Here we search for the biaxial strain in the (001) plane that gives MnFe2Ni9 (P4/mmm) an in-plane stress of −1.460 GPa, within 0.300 GPa, using MACE-MPA-0 in MACE 0.3.16. Only the settings -1, -0.5, +0.5 and +1 % are available for runs.

We start at +0.5 % and get 1.351 GPa. The current value is too high. Since more stretching needs more tensile stress, we choose −0.5 %, and the result is −1.470 GPa. This meets the target within the tolerance, and the search ends.